At which biaxial strain in the (110) plane does the minimum optical phonon frequency of Mg2AgPd (P4/mmm) come to 86.76 cm⁻¹, within 1.00 cm⁻¹? We find out with PBE in the unnamed plane-wave code. We can run the calculation only at 0, +1.2, +2.4 and +3.6 %.

At 0 % the calculation gives 93.86 cm⁻¹.

The first run used a setting at one end of the range and gave a value that is too high. Only settings on one side remain. The next run therefore uses +1.2 %, which gives 87.21 cm⁻¹. This lies within the tolerance of the target, so the search ends.